### Determination of the pressure at which ZnAlGaS4 (I-4) attains a target minimum direct gap

It was to be determined at which pressure the minimum direct gap of ZnAlGaS4 (I-4) comes to 2.88 eV within 0.01 eV. Calculations were performed with VASP at the PBEsol level. No runs can be carried out except at 0, 0.5, 1 and 2 GPa.

The search was started at 0 GPa. The result was 2.85 eV.

A value below the target was obtained in the first run, which used a setting at one end of the range. The search is therefore continued on the one remaining side, with 0.5 GPa. The result is 2.88 eV.

This lies within the tolerance, and the search is ended.